**Finding a target transverse strain for Ru (hcp) by varying the strain along [11-20] under uniaxial stress**

Our question is simple to state: what strain along [11-20] under uniaxial stress brings the transverse strain of Ru (hcp) to 0.36 %, to within 0.04 %? Calculations with WC in SIESTA will tell us. Runs are available at -1.5, -0.75, +0.75 and +1.5 % and at no other settings.

A first calculation at +1.5 % yields -0.35 %. Our current value is too low. Because a crystal that is stretched in one direction usually shrinks across it, the next run uses -0.75 %, and the result is 0.18 %.

A linear estimate from the last two runs points to about -1.51 %. The nearest setting available is -1.5 %, and there the result is 0.36 %. This lies within the tolerance, so we are done.